Search among crystals of space group P3m1 for a target lattice thermal conductivity at 300 K

The question is which of 12 crystals of space group P3m1 has a lattice thermal conductivity at 300 K of 14 W/(m K), within 2 W/(m K). The lattice thermal conductivity at 300 K is calculated with r2SCAN in the unnamed code, one candidate at a time. Earlier calculations give the Debye temperature for every candidate. The table lists them.

| candidate | elastic Debye temperature (K) |
|---|---|
| Si7Ge5 | 496.39 |
| Al2GaSbAs2 | 340.88 |
| Ga2InAs2P | 327.01 |
| ZnCd3Te2Se2 | 175.35 |
| GaAlAs2 | 369.80 |
| Al3GaIn2As6 | 323.69 |
| Mg2ZnCdO4 | 401.41 |
| Ga2InSbAs2 | 276.44 |
| Si5Ge | 580.69 |
| Ga5InAs6 | 324.71 |
| AlGaIn4N6 | 447.41 |
| Zn3TeS2 | 299.74 |

Earlier results for crystals of space group P3m1 show a trend. Those with a higher Debye temperature mostly have a higher lattice thermal conductivity at 300 K. This guides the choice of candidates.

1. First, Al2GaSbAs2 is tried. Its lattice thermal conductivity at 300 K is 30 W/(m K).
2. The value lies above the target. So the next candidate should have a lower Debye temperature. Zn3TeS2 is chosen, at 299.74 K. Its result is 11 W/(m K).
3. The last two results define a straight line. It reaches the target near a Debye temperature of 306.24 K. Al3GaIn2As6 is the nearest candidate left, at 323.69 K. It gives 21 W/(m K).

After three runs, the search is closed without a result. By the guiding rule and the values obtained, the wanted crystal should have a Debye temperature between 299.74 K and 323.69 K. No remaining candidate has a Debye temperature in that range. The nearest value came from Zn3TeS2, at 11 W/(m K).